### Searching films that contain selenium for a target minimum direct gap

We now ask which of 12 films that contain selenium has a minimum direct gap of 0.9 eV, within 0.1 eV, calculating the minimum direct gap for one candidate at a time with PBEsol in VASP 6.6.1. Each candidate's mean nearest-neighbour distance is already available from earlier calculations, and the table below sets these values out.

\begin{tabular}{lrrr}
\hline
candidate & crystal structure & film & mean nearest-neighbour distance (Å) \\
\hline
InTlSe2(101) & I4/mcm & 7.8 Å & 2.69 \\
BaSeO3(010) & P2\_1/m & 5.6 Å & 1.88 \\
Zn2CdSeS2(100) & Imm2 & 3.9 Å & 2.30 \\
Mg3HgSe2S2(11-20) & P3m1 & 8.3 Å & 2.46 \\
GeSn2Te2Se(11-20) & P3m1 & 4.3 Å & 2.75 \\
Sn2Sb2Te4Se(010) & Cm & 6.1 Å & 2.80 \\
MgSe(110) & zinc blende & 8.4 Å & 2.52 \\
ZnCd4Te4Se(11-20) & R3m & 8.9 Å & 2.67 \\
Sn4Pb2Te3Se3(110) & P2/m & 7.6 Å & 2.83 \\
Be3HgSe2S2(11-20) & R3m & 7.3 Å & 2.16 \\
Zn2Cd3Se2S3(11-20) & R3m & 4.1 Å & 2.36 \\
MgCd2HgSe4(010) & Cm & 4.3 Å & 2.54 \\
\hline
\end{tabular}

Within films that contain selenium, earlier results show that a smaller minimum direct gap is mostly found together with a larger mean nearest-neighbour distance, and we let this guide the choice.

For the first candidate, Zn2Cd3Se2S3(11-20), the minimum direct gap comes to 2.2 eV.

This is too high, so a crystal with a larger mean nearest-neighbour distance is chosen next: InTlSe2(101), with a mean nearest-neighbour distance of 2.69 Å. It gives 1.5 eV.

Since the result is too high, Sn4Pb2Te3Se3(110) comes next. Its mean nearest-neighbour distance of 2.83 Å is larger. The calculation gives 0.7 eV.

A straight line through the last two results puts the target at a mean nearest-neighbour distance of about 2.79 Å. Of the crystals left, Sn2Sb2Te4Se(010) comes nearest, with 2.80 Å, and it gives 0.5 eV.

The rule of thumb fails for Sn2Sb2Te4Se(010), whose result lies further from the target, and this reminds us that the mean nearest-neighbour distance is not the only influence. We carry on with the search. To raise the result, a candidate with a smaller mean nearest-neighbour distance is selected: GeSn2Te2Se(11-20) (2.75 Å), giving 0.9 eV.

With this result inside the tolerance, we have found the crystal we were looking for.